Locating a required substitution energy among aluminium-doped crystals that contain lead

This search aims to identify, among 8 aluminium-doped crystals that contain lead, one whose substitution energy equals 0.478 eV within 0.100 eV. The substitution energy of each candidate is computed individually with PET-OMAD-S in UPET.

For each candidate, the change in volume per atom has already been calculated. The values are as follows.

| candidate | crystal structure | defect | change in volume (%) |
|---|---|---|---|
| In4Sn3Pb | I-42m | Al-doped, cell of 32 atoms | -1.500 |
| HgSn2Pb3Se6 | P-1 | Al-doped, cell of 36 atoms | -0.783 |
| PbO2 | Pnma | Al-doped, cell of 24 atoms | -2.836 |
| Si11Pb | P3m1 | Al-doped, cell of 48 atoms | 0.592 |
| SnPb2S3 | P2_1/m | Al-doped, cell of 24 atoms | -2.465 |
| Pb2SeS | R-3m | Al-doped, cell of 28 atoms | -2.439 |
| Pt3Pb | Cu3Au type | Al-doped, cell of 32 atoms | -1.580 |
| Li4Ag2PbBi | R3m | Al-doped, cell of 32 atoms | 0.969 |

For aluminium-doped crystals that contain lead, the substitution energy is mostly higher where the change in volume per atom is larger, according to earlier results. This relation informs the selection.

The first candidate is Al-doped SnPb2S3, with a calculated substitution energy of -0.504 eV.

Since the value falls short of the target, the next candidate should have a larger change in volume per atom. The calculation for Al-doped In4Sn3Pb, whose change in volume per atom is -1.500 %, gives 0.332 eV.

This is below the target, so a crystal with a larger change in volume per atom is taken next. The choice is Al-doped HgSn2Pb3Se6, whose change in volume per atom is -0.783 %, and it gives -0.304 eV.

The result for Al-doped HgSn2Pb3Se6 moved away from the target, contrary to the rule of thumb, which shows that the change in volume per atom is not the only factor. The search continues. To bring the result up, a candidate with a larger change in volume per atom is needed. The next calculation is for Al-doped Si11Pb, with a change in volume per atom of 0.592 %, and gives 0.511 eV.

This lies within the tolerance, and the crystal is accordingly the one being looked for.